Among 13 crystals of space group P3m1 that contain phosphorus, we look for one that reaches a minimum direct gap of 0.4 eV, within 0.1 eV, calculating each candidate with SCAN in VASP. We use crystal structures that PBEsol relaxed beforehand. The known mean atomic mass of all candidates appears in the following table.

| candidate | mean atomic mass (u) |
|---|---|
| GaInSbP | 84.3 |
| GaIn3P4 | 67.3 |
| In3As2P | 87.5 |
| AlIn2AsP2 | 65.6 |
| In2AsP | 83.9 |
| Al2GaIn3P6 | 54.5 |
| GaIn2P3 | 65.4 |
| Ga5InP6 | 54.1 |
| AlGa2AsP2 | 50.5 |
| Al2GaInP4 | 45.3 |
| AlInAsP | 61.9 |
| RbAu3PI | 139.0 |
| B2PN | 16.7 |

The choice follows a trend from earlier results for crystals of space group P3m1 that contain phosphorus: those with a higher mean atomic mass mostly have a smaller minimum direct gap. A first calculation for GaIn2P3 yields 0.9 eV. Too high, so we pick a crystal with a higher mean atomic mass, namely In3As2P at 87.5 u. It yields 0.2 eV. A straight line through the last two results puts the target at a mean atomic mass of about 81.2 u. Among the crystals left, In2AsP comes nearest with 83.9 u, and it gives 0.4 eV. With 0.4 eV, In2AsP meets the target of 0.4 eV, and the search ends after three runs.